Among 8 crystals of four elements, one with a longitudinal speed of sound of 5.65 km/s, within 0.10 km/s, was sought. The longitudinal speed of sound was calculated for one candidate at a time with MACE 0.3.16 at the MACE-MPA-0 level. From earlier calculations, the following values of mean nearest-neighbour distance are available for the candidates.

| candidate | structure | mean nearest-neighbour distance (Å) |
|---|---|---|
| BaSrZr2O6 | Fm-3m | 2.2885 |
| K2TaSbO6 | P4/mmm | 2.1752 |
| Zn2CdCu2O5 | R3m | 2.0105 |
| EuTlSeS | R3m | 2.9926 |
| Na8TeSeO10 | P1 | 2.0787 |
| Pd3Rh3Bi5Sb | Cm | 2.7671 |
| Al2Ga4PN5 | P3m1 | 1.9660 |
| In5AsP3N | R3m | 2.4670 |

In earlier results for crystals of four elements, candidates with a larger mean nearest-neighbour distance mostly showed a lower longitudinal speed of sound. The search is directed accordingly.

The search was started with In5AsP3N. Its longitudinal speed of sound was found to be 4.56 km/s.

A result below the target was obtained, so K2TaSbO6 was selected, having a smaller mean nearest-neighbour distance of 2.1752 Å. The calculation gave 7.07 km/s.

Drawing a straight line through the previous two results pointed to a mean nearest-neighbour distance of about 2.3403 Å. Among those left, BaSrZr2O6 (2.2885 Å) was closest. Its result was 6.97 km/s.

The search was stopped after three runs. As follows from the results collected and the rule applied, the wanted crystal should have a mean nearest-neighbour distance between 2.2885 Å and 2.4670 Å. No candidate in this interval remains to be tried. Of the values obtained, 4.56 km/s for In5AsP3N came closest to 5.65 km/s.